Finding the biaxial strain in the (0001) plane that gives Na2HCl (R-3m) a chosen volume per atom

For Na2HCl (R-3m), which biaxial strain in the (0001) plane gives a volume per atom of 18.09 Å³? Within 0.03 Å³ is close enough. Calculations with PBEsol in VASP will tell. Runs are only possible at -2.4, -1.6, -0.8 and 0 %.

A first calculation at −2.4 % gives 17.67 Å³. The result so far is too low. Physics gives a guide here: stretching a crystal usually gives it more volume. Following it, we choose −0.8 % and obtain 18.09 Å³. The target is met, so the search finishes.